### The minimum direct gap of TeSeO6 (R-3) as a function of the strain along [0001] under uniaxial stress

We want to find the strain along [0001] under uniaxial stress at which the minimum direct gap of TeSeO6 (R-3) reaches 1.69 eV, within 0.02 eV. To answer this, we run r2SCAN calculations in the unnamed plane-wave code. We are restricted here to a fixed set of settings, namely -1.2, 0, +1.2 and +2.4 %.

We begin at 0 %, which gives 1.64 eV. The value is below the target. With only one run we cannot yet tell the direction, so we try −1.2 % next, which gives 1.73 eV. The search ends without a matching setting. The settings −1.2 % and 0 % are neighbours, and the target of 1.69 eV lies between their results, but neither result falls within the tolerance. The closer of the two is −1.2 %, with 1.73 eV. A straight line between the two results would reach the target at about −0.7 %.